# Matching a wanted band gap among crystals of space group R3

Which of 9 crystals of space group R3 has a band gap of 3.077 eV, within 0.100 eV? We calculate the band gap for one candidate at a time, with revTPSS in VASP. Before these calculations, the structures had been relaxed with PBEsol.

We already know the mean atomic mass of all candidates. Here it is.

| candidate | mean atomic mass (u) |
|---|---|
| SrYTiB2O7 | 30 |
| NiIr3Si4 | 93 |
| AlGaIn2Se6 | 80 |
| AlGaIn2O6 | 42 |
| AlGa3O6 | 33 |
| AlGaIn2S6 | 52 |
| Li2TaNbO6 | 38 |
| Sc2AlGaO6 | 28 |
| Ga2InSb3 | 103 |

Earlier results give a useful hint, at least for crystals of space group R3. The mean atomic masses and band gaps mostly move in opposite directions. So a candidate with a higher mean atomic mass likely has a smaller band gap. The search begins with AlGaIn2S6. The calculation gives 1.226 eV. To bring the value up, we need a lower mean atomic mass. Sc2AlGaO6 has 28 u and gives 4.904 eV. That is too high. So the next crystal should have a higher mean atomic mass. We pick AlGaIn2O6, with 42 u. It gives 2.205 eV. A straight line through the last two results puts the target at a mean atomic mass of about 37 u. Of the crystals left, Li2TaNbO6 comes closest, at 38 u. It gives 3.562 eV. The search has not found the crystal it was after. Its mean atomic mass should be between 38 u and 42 u, judging by the results so far and by the rule that steered the search. None of the candidates not yet tried lies there. The nearest result was for Li2TaNbO6, at 3.562 eV.